Calculations at the OFR2 level with VASP 6.6.1 were used to find the pressure for which the minimum direct gap of InS (I4/mmm) equals 1.313 eV to within 0.004 eV. The atomic positions and cell parameters had been optimized with HSE06 before these calculations were performed. Runs can be performed only at the settings 0, 0.5, 1 and 1.5 GPa, and no intermediate values are accessible.

A first run at 0 GPa gave 1.231 eV.

The first run was performed at an end of the range of settings and fell short of the target. The remaining candidates therefore lay on one side only, and the calculation was repeated with 0.5 GPa, giving 1.260 eV.

A linear estimate from the previous two runs suggests 1.41 GPa. Accordingly, 1.5 GPa was chosen as the nearest available setting, yielding 1.312 eV.

This result agrees with the target within the tolerance, so that no further runs were required.